To find the pressure at which AlGa3As2N2 (P3m1) has a volume per atom of 15.89 Å³ (within 0.07 Å³), calculations were run with PET-MAD-S 1.6 using UPET. Calculations exist at 0, 2.5, 5, 7.5 and 10 GPa. Settings in between were not run.

The search starts at 0 GPa, where the result is 16.59 Å³. So far the value is too high. It is known that pressure lowers the volume per atom. This points to 2.5 GPa as the next setting, and the run there gives 16.20 Å³. Following a straight line through the two most recent runs, the target would be met at roughly 4.5 GPa. At 5 GPa, the nearest setting, the result is 15.85 Å³. This is within the tolerance, and the search ends after three runs.